Question: at which biaxial strain in the (0001) plane does the volume per atom of Al2SeS (P-6m2) reach 22.363 Å³, within 0.050 Å³? We answer this with PBE+D3(BJ) calculations in GPAW 26.7.0. Only the settings -1.6, -0.8, 0, +0.8 and +1.6 % are available for runs.

Starting point: 0 %. This gives 22.885 Å³. So far the result is too high. From physics, stretching a crystal usually gives it more volume. The next setting is chosen on the side this points to. -0.8 % gives 22.614 Å³.

Drawing a straight line through the last two results gives about -1.54 %. The next run is at -1.6 %, the nearest option. The result is 22.339 Å³. This value is close enough to the target of 22.363 Å³. The search took three runs.